## Looking through crystals that contain rubidium for a given longitudinal speed of sound

Among 8 crystals that contain rubidium, we want the one that reaches a longitudinal speed of sound of 3.7 km/s, within 0.1 km/s. We compute the longitudinal speed of sound with PET-MAD-S 1.6 in UPET, one crystal after another.

Here is the mean nearest-neighbour distance for each candidate, taken from earlier calculations.

| candidate | mean nearest-neighbour distance (Å) |
|---|---|
| RbKZrF6 (P-3m1) | 2.193 |
| Rb2PtCl6 (Fm-3m) | 2.605 |
| RbTlTe (Pnma) | 3.345 |
| Cs3RbBa4I12 (Pm) | 3.530 |
| CsRbNa2Be2F8 (P3) | 1.841 |
| Rb4TiPtF12 (P-3m1) | 2.143 |
| RbNaMg2F6 (P4/mmm) | 2.132 |
| CsRbPdCl6 (F-43m) | 2.615 |

If we look at earlier results for crystals that contain rubidium, a larger mean nearest-neighbour distance mostly comes with a lower longitudinal speed of sound. We choose the next candidate with that in mind. The first candidate is Rb2PtCl6, which gives 2.5 km/s. That is too low, so we pick a crystal with a smaller mean nearest-neighbour distance: RbNaMg2F6, at 2.132 Å, which gives 6.3 km/s. That is too high, so we pick a crystal with a larger mean nearest-neighbour distance: RbKZrF6, at 2.193 Å, which gives 3.7 km/s. That matches what we want, so this crystal is our answer.